The question was at which pressure the mean nearest-neighbour distance of GaAlN2 (Pmn2_1) reaches 1.889 Å, within 0.001 Å. It was answered by calculations with SevenNet-l3i5+D3(BJ) in SevenNet. Runs can only be carried out at the following settings: 0, 2, 4 and 6 GPa.

A first run was made at 0 GPa and gave 1.902 Å.

It is known that pressure usually brings the atoms closer together. With the current value too high, the search was therefore moved to 4 GPa, where 1.889 Å was found.

The tolerance is met by this value, so the search was concluded.